## Finding the biaxial strain in the (001) plane that gives ZrNi2PdSi4 (Pm) a wanted mean nearest-neighbour distance

The task: find the biaxial strain in the (001) plane at which ZrNi2PdSi4 (Pm) has a mean nearest-neighbour distance of 2.393 Å, to within 0.001 Å. Each run is a PET-OMat-S calculation in UPET 0.3.1. Keep in mind that runs can be done at 0, +1.5, +3 and +4.5 % and nowhere in between.

At +1.5 %, the first result is 2.388 Å.

So far the result is too low. We know that stretching a crystal usually moves its atoms apart, so we move to +3 % and get 2.394 Å.

That meets the target: +3 % gives 2.394 Å, after two runs.